The aim here is a Young's modulus of 61 GPa for AlAs (rock salt), accurate to 4 GPa, and the setting to vary is the share of Al replaced by Ga. All runs use PET-OMat-S in UPET. We should keep in mind that runs can only be made at the following settings: 0, 25, 50, 75 and 100 %.

Starting at 0 %, we find 100 GPa. With the first run at one end of the range and its value too high, there is only one direction left to search. 25 % comes next and yields 96 GPa.

We are closer, though not yet there. Continuing to 75 %, we find 71 GPa. Treating the last two runs as lying on a straight line, the target falls at about 95 %. At 100 %, the nearest available setting, we find 53 GPa. No setting delivers a result within the tolerance. The target of 61 GPa is bracketed by the adjacent settings 75 % and 100 %, but neither one is close enough. We therefore report 100 %, with 53 GPa, as the nearest, and note that a linear estimate puts the target at about 89 %.